Calculations with HSE06@PBE in GPAW are used to find the pressure at which AlInO3 (P6_3/mmc) has a band gap of 4.05 eV. A deviation of up to 0.01 eV is accepted. The crystal structures were relaxed beforehand with PBEsol. Runs can only be done at 0, 1.5, 3 and 4.5 GPa.

Starting at 4.5 GPa, the calculation gives 4.17 eV. The result of the first run, taken at an end of the available settings, is too high. This leaves the settings on one side only. With 3 GPa, the calculation gives 4.11 eV. By a linear estimate from the last two runs, the target lies at about 1.5 GPa. The next run uses the nearest setting, 1.5 GPa, and gives 4.05 eV. This result is close enough to the target, so no further run is needed.